We look for the biaxial strain in the (110) plane that gives LiNi2Sn (Heusler) a Fermi velocity of 5.303 ×10⁵ m/s, within 0.004 ×10⁵ m/s, using PBE calculations in VASP. For this exercise, the available settings are limited to -2, -1, 0, +1 and +2 %.

We start at −1 % and obtain 5.292 ×10⁵ m/s.
This is too low, and a single run does not show which way to go, so a second run is made at −2 %. It gives 5.312 ×10⁵ m/s.
Between the neighbouring settings −2 % and −1 %, the results bracket 5.303 ×10⁵ m/s, yet both miss the tolerance. Of the two, −2 % comes closest with 5.312 ×10⁵ m/s. Interpolating linearly, the target would be reached near −1.5 %.